Among 9 crystals of three elements, the aim is to find one with a Fermi velocity of 5.406 ×10⁵ m/s, within 0.090 ×10⁵ m/s, calculating one candidate at a time with vdW-DF-C09 in SIESTA 5.4.2. Relaxed structures were taken from a prior step with PBE+D3(BJ).

The following table gives the known mean atomic mass of every candidate.

| candidate | structure | mean atomic mass (u) |
|---|---|---|
| PtSeS | P3m1 | 102.04 |
| PtTeSe | P3m1 | 133.88 |
| HfTeSe | P3m1 | 128.35 |
| ZrTeSe | P3m1 | 99.27 |
| NbTeS | R3m | 84.19 |
| PdTeSe | P3m1 | 104.33 |
| LaZrBr2 | R3m | 97.49 |
| AuBiSe2 | P3m1 | 140.97 |
| CuBiSe2 | P3m1 | 107.62 |

As earlier results for crystals of three elements show, those with a higher mean atomic mass tend to have a higher Fermi velocity, which serves as a guide in choosing candidates.

Starting with NbTeS, the calculation gives 3.266 ×10⁵ m/s.

To bring the value up, the next candidate is CuBiSe2, whose mean atomic mass is higher at 107.62 u. The result is 4.013 ×10⁵ m/s.

Next comes PtTeSe, chosen for its higher mean atomic mass of 133.88 u because the last result was too low, and it yields 5.443 ×10⁵ m/s.

With this result inside the tolerance, the search among crystals ends after three runs.